**A target mean nearest-neighbour distance among crystals of space group R32 that contain oxygen**

The aim is to find, among 11 crystals of space group R32 that contain oxygen, one with a mean nearest-neighbour distance of 2.1541 Å (tolerance 0.0070 Å). Each candidate is calculated in turn with PBEsol in the unnamed plane-wave code. The mean atomic mass is already known for all candidates:

```
candidate  mean atomic mass (u)
MgAl2SnO6                 29.30
YAl2GaO6                  30.86
ScInO3                    41.55
BaZrAl2O6                 37.85
MgSnO3                    38.20
Ba6Pt5O15                 78.44
BaTiAl2O6                 33.52
MnZnO3                    33.66
SrSc2TiO6                 32.14
LaFe2PbO6                 55.38
BaHfAl2O6                 46.58
```

Among crystals of space group R32 that contain oxygen, a higher mean atomic mass has mostly gone with a larger mean nearest-neighbour distance in earlier results. The choice follows this.

The first candidate is ScInO3, with a mean nearest-neighbour distance of 2.0929 Å. Below the target, hence LaFe2PbO6 next, whose mean atomic mass of 55.38 u is higher. Result: 2.0431 Å. The result for LaFe2PbO6 went against the expected trend, so factors besides the mean atomic mass matter. The search goes on. Since the value is too low, we pick Ba6Pt5O15 with its higher mean atomic mass (78.44 u) and obtain 2.1561 Å. This lies close enough to the target of 2.1541 Å, which makes this crystal the answer.